## Effect of pressure on the lattice parameter c of LiCoSeO (R3m)

This section determines the pressure at which LiCoSeO (R3m) has a lattice parameter c of 17.2979 Å, within 0.0500 Å, using PBEsol in VASP. Only the following settings are available for the runs: 0, 1.5, 3, 4.5 and 6 GPa.

The search begins at 1.5 GPa, which gives 16.9136 Å.

So far the value is too low. Since pressure usually shortens the lattice parameters, the next setting lies on the side that corrects this, and 0 GPa gives 17.2826 Å.

Since the result falls within the tolerance of the target, the search ends.